## The formation energy of crystals of three elements: a screening for a specified value

Calculations with PBEsol in GPAW are used to find which of 12 crystals of three elements has a formation energy of -0.5239 eV/atom to within 0.0600 eV/atom, treating one candidate at a time.

For each candidate, the mean nearest-neighbour distance has already been calculated. The values are as follows.

```
candidate	mean nearest-neighbour distance (Å)
HfMo5N6 (P-6m2)	2.144
Li2MgSb (P6_3/mmc)	2.758
Si3Ge2C (P3m1)	2.152
SnCO4 (C2)	1.640
Mg3TeSe2 (I-4m2)	2.616
HfMoC2 (P4/mmm)	2.222
HfMoAs4 (Cm)	2.596
CaAsO3 (Fm-3m)	2.048
NbVN2 (Ama2)	2.101
MnCo2Sn (Heusler)	2.557
W4Si5Ge3 (Cm)	2.609
NaMoO2 (R-3m)	2.160
```

Earlier results show a trend for crystals of three elements: those with a larger mean nearest-neighbour distance mostly have a higher formation energy. Candidates are chosen with this in mind.

For MnCo2Sn, the first candidate, the result is -0.1122 eV/atom. The result lies above the target. Moving to a smaller mean nearest-neighbour distance, the next candidate is HfMoC2 (2.222 Å), which gives -0.4314 eV/atom. On a linear estimate from the last two results, the target corresponds to a mean nearest-neighbour distance of about 2.125 Å. The nearest remaining candidate is HfMo5N6, with 2.144 Å. It gives -0.5634 eV/atom. This crystal is therefore the one sought, and the search ends here.